The aim is to find the biaxial strain in the (001) plane at which CsTlF3 (Fm-3m) has a band gap of 1.67 eV, to within 0.01 eV. I use LDA in VASP. Runs are available at -2, -1, 0, +1 and +2 % and at no other settings.

At -2 %, the result is 1.44 eV.

My first run used the setting at one end of the range, and its result came out too low. That leaves only settings on one side, so I ran -1 % next, which gives 1.55 eV.

A linear estimate from the two latest runs gives about +0.1 %. The closest setting I can use is 0 %. It gives 1.64 eV.

Right direction, but too short a step. I continue to +1 % and get 1.67 eV.

This meets the target within the tolerance, which ends the search after four runs.

For reference, I give the full list of runs in the order in which they were carried out.

```
strain (%)	band gap (eV)
-2	1.44
-1	1.55
0	1.64
1	1.67
```